## Selecting from crystals that contain lanthanum by elastic constant C12

Using MACE-MPA-0 in MACE 0.3.16, the elastic constant C12 is calculated for candidates from 12 crystals that contain lanthanum in turn until one lies within 4.00 GPa of 134.95 GPa. The table lists the formation energy of each candidate, taken from earlier calculations.

| candidate | formation energy (eV/atom) |
|---|---|
| LaTiAl2O6 (P-3m1) | −3.02 |
| Na2LaNdO4 (I-4m2) | −2.81 |
| LiLaTi2O6 (P4/mmm) | −3.16 |
| KLaTiRuO6 (P4/mmm) | −2.52 |
| La3Pb (Cu3Au type) | −0.39 |
| La2Si3N4O3 (P-42_1m) | −2.21 |
| La2TiCoS6 (P4/mmm) | −1.33 |
| La2LuInO6 (R3) | −3.13 |
| La2GaCu (P4/mmm) | −0.36 |
| La4Zr3O12 (R-3) | −3.58 |
| CsLaTa2O6 (Fm-3m) | −2.73 |
| LaGd3O6 (P3m1) | −3.58 |

The candidates are crystals that contain lanthanum. For such crystals that contain lanthanum, earlier results link a higher formation energy with a lower elastic constant C12 in most cases. The choice relies on this link.

The first candidate is La2LuInO6, with an elastic constant C12 of 110.96 GPa.

Since the value is below the target, a crystal with a lower formation energy is chosen next. This is La4Zr3O12 (−3.58 eV/atom), which gives 132.57 GPa.

This is within the tolerance. The search ends after two runs with this crystal.